## Finding the pressure that gives Mg4CdO5 (Immm) a set lattice parameter b

Goal: a lattice parameter b of 4.3257 Å ± 0.0030 Å for Mg4CdO5 (Immm), by varying the pressure. Calculations: PBEsol, VASP. Runs are possible only at 0, 2, 4 and 8 GPa.

A first run at 0 GPa yields 4.3594 Å. So far the value is too high, and pressure usually shortens the lattice parameters. This points to 4 GPa, giving 4.3240 Å. This lies within the tolerance. Done after two runs.